The task is to find the pressure at which the minimum direct gap of Ta2ZnO6 (C2/m) reaches 3.42 eV, within 0.03 eV. This is answered by calculations with PBEsol in SIESTA 5.4.2. The settings for which runs can be made are limited to 0, 5, 10, 15 and 20 GPa. Values between or beyond these cannot be calculated.

The initial calculation at 10 GPa yields 3.71 eV. The value is too high, but the direction in which to move is not yet known. A second run is therefore made at 15 GPa, giving 3.56 eV.

Taking the last two runs and assuming a straight line, the target is expected near 19.7 GPa. The nearest possible setting is 20 GPa, and it gives 3.40 eV. This is within the tolerance, and the search ends here.